The task is to find the pressure at which the mean nearest-neighbour distance of VCl3 (R-3) reaches 2.355 Å, within 0.002 Å. We answer it with PBE+D3(BJ) calculations in GPAW. Here the available settings are 0, 2, 4 and 6 GPa, and results exist for no others.

The first run, at 6 GPa, gives 2.332 Å.
The result up to now is too low. It is known that pressure usually brings the atoms closer together, so the setting should be changed in that sense, and we therefore try 4 GPa, obtaining 2.343 Å.
On a straight line through the last two points, the target lies at about 1.8 GPa. The closest setting we can use is 2 GPa, and there the result is 2.355 Å.
That is close enough to the target, and the search is complete after three runs.